At which strain along [110] under uniaxial stress does the density of Ag (fcc) reach 10.007 g/cm³, within 0.005 g/cm³? Calculations with PBE in VASP 6.6.1 answer this. Runs can only be done at 0, +1.2, +2.4 and +3.6 %. Nothing in between is available.

The first run, at 0 %, gives 10.044 g/cm³. So far the result is too high. It is known that stretching a crystal usually lowers its density. This points to +2.4 % as the next setting, and it gives 9.976 g/cm³. Joining the last two results by a straight line gives about +1.3 % for the target. At +1.2 %, the nearest setting, the result is 10.009 g/cm³. This meets the tolerance, which ends the search after three runs.